The aim is to find, among 12 crystals of three elements, a crystal whose isotopically pure lattice thermal conductivity at 300 K is 25.00 W/(m K) within 1.00 W/(m K). We calculate one candidate after another, using PET-OMat-S in UPET 0.3.1.

From earlier calculations, the transverse speed of sound of each candidate is already known, and the table below lists these values.

| candidate | structure | transverse speed of sound (km/s) |
|---|---|---|
| LiMgSb | P6_3mc | 2.184 |
| Zn3TeS2 | I-4m2 | 2.395 |
| Al6Sb5P | Pmm2 | 2.775 |
| Al2In3P5 | I-4m2 | 3.116 |
| NaLi7Se4 | P-43m | 2.775 |
| MgHgS2 | I-42d | 1.927 |
| In3AsP2 | P-4m2 | 2.460 |
| TaCoSn | half-Heusler | 2.651 |
| Ag2SnTe3 | Cmc2_1 | 1.365 |
| Al2AsP | P-4m2 | 3.770 |
| HfNiSi | half-Heusler | 3.205 |
| ScPtSb | half-Heusler | 2.367 |

Previous results for crystals of three elements point to a simple trend, in which those with a higher transverse speed of sound mostly also have a higher isotopically pure lattice thermal conductivity at 300 K. The choice of candidates follows this trend. We start with NaLi7Se4, which gives 3.37 W/(m K). The value is too low. Al2AsP has a higher transverse speed of sound, namely 3.770 km/s, so it comes next, giving 53.49 W/(m K). Going by a linear estimate through the last two results, the target lies at a transverse speed of sound near 3.204 km/s. Among the remaining crystals, HfNiSi is closest with 3.205 km/s, and it gives 32.47 W/(m K). Drawing a straight line through the last two points, we expect the target at a transverse speed of sound of roughly 3.004 km/s. Al2In3P5, with 3.116 km/s, is nearest among those left. Its result is 24.81 W/(m K). This crystal meets the target of 25.00 W/(m K) within the tolerance, which ends the search after four runs.